Tuning the volume per atom of Pd2Ge (P6_3/mmc) through the pressure

The aim of this part of the work was to locate the pressure for which the volume per atom of Pd2Ge (P6_3/mmc) equals 14.55 Å³ within a tolerance of 0.04 Å³. The calculations were carried out with PET-OMAD-S in UPET. Since runs are possible only at 0, 3, 6 and 12 GPa, the answer is restricted to these values.

An initial calculation at 6 GPa yields 14.11 Å³. It is known that pressure lowers the volume per atom. As the current result was too low, this pointed to 3 GPa as the next setting, and the run there gave 14.33 Å³. From a linear estimate through the previous two runs, the target should lie at about 0.0 GPa. The closest setting that can be used is 0 GPa, and it gives 14.58 Å³. The result is thus within the tolerance, and the search concluded after three runs in total.

For completeness, every run discussed in this section is collected in the following table, arranged in the order in which it was carried out.

| pressure (GPa) | volume per atom (Å³) |
|---|---|
| 6 | 14.11 |
| 3 | 14.33 |
| 0 | 14.58 |